At which share of Ta replaced by Mo does the Debye temperature of TaB2 (P6/mmm) reach 759.65 K, within 5.00 K? We answer this with PBEsol calculations in Quantum ESPRESSO. The calculations can be run at 0, 33.3, 66.7 and 100 % and at no other settings.

The first run, at 0 %, gives 656.01 K. 33.3 % is tried next and gives 674.95 K. It was the only direction left, because the first run used an extreme setting and its value was too low. The direction was right, the step too short. At 66.7 %, further on, the result is 709.31 K. The change was in the right direction but too small. A run at 100 % yields 758.96 K. The result lies within the tolerance, and the search ends after four runs.